The pressure at which the lattice parameter a of Zr2Sn2SeS7 (P3m1) reaches 3.6700 Å, within 0.0010 Å, is sought by calculations with r2SCAN+rVV10 in VASP. No settings other than 0, 0.5, 1 and 2 GPa were considered in the runs.

A first run at 0 GPa gives 3.6807 Å. The result is too high, and pressure usually shortens the lattice parameters. The next setting is therefore 1 GPa, for which 3.6657 Å is obtained.

The target is estimated at about 0.71 GPa by a straight line through the last two points. A run at 0.5 GPa, the nearest available setting, gives 3.6731 Å. The search ends without a match. Between the adjacent settings 0.5 GPa and 1 GPa the target of 3.6700 Å is crossed, but both results are outside the tolerance. The nearest is 0.5 GPa with 3.6731 Å, and interpolation suggests about 0.71 GPa.